The question here is which pressure sets the mean nearest-neighbour distance of NiSi (Pnma) to 2.257 Å, within 0.001 Å, and we answer it with PBEsol calculations in SIESTA. The available settings are 0, 2.5, 5 and 10 GPa, and no others.

At 0 GPa, the first run yields 2.272 Å. The current result is too high. It is known that pressure usually brings the atoms closer together. The search accordingly steps to 5 GPa, where the value becomes 2.257 Å. This lies within the tolerance of the target, so the search ends.